Reaching a target lattice parameter c in GaAlSb2 (P-4m2) by adjusting the pressure

This section asks what pressure brings the lattice parameter c of GaAlSb2 (P-4m2) to 5.9157 Å. A tolerance of 0.0100 Å applies, and the calculations use PBEsol+D3(BJ) in GPAW. No settings other than 0, 2, 4 and 6 GPa can be run.

Starting at 0 GPa, the calculation returns 6.0617 Å. So far the value is too high. The relevant fact is that pressure usually shortens the lattice parameters. Accordingly, 2 GPa is tried next. Its result is 5.9972 Å. The last two runs define a straight line that meets the target at roughly 4.5 GPa. The setting 4 GPa lies closest to this. It gives 5.9408 Å. The value moved toward the target but did not reach it. A run further along, at 6 GPa, gives 5.8904 Å. No available setting meets the target of 5.9157 Å. The results for 4 GPa and 6 GPa lie on either side of it. 4 GPa comes closest, at 5.9408 Å. Linear interpolation places the target near 5.0 GPa.